For GeO2 (rutile), we vary the biaxial strain in the (100) plane until the mean nearest-neighbour distance matches 1.8632 Å to within 0.0020 Å, calculated with PET-OMat-S in UPET. The accessible settings are restricted to -3.6, -2.4, -1.2 and 0 %.

A first calculation at 0 % returns 1.8985 Å. The value obtained so far is too high. It is known that stretching a crystal usually moves its atoms apart, so the search moves to −1.2 % and obtains 1.8864 Å.

From a straight line through the last two runs, the target lies near −3.5 %. Running at the nearest setting, −3.6 %, yields 1.8645 Å. The search is complete after three runs, since this value matches the target within the tolerance.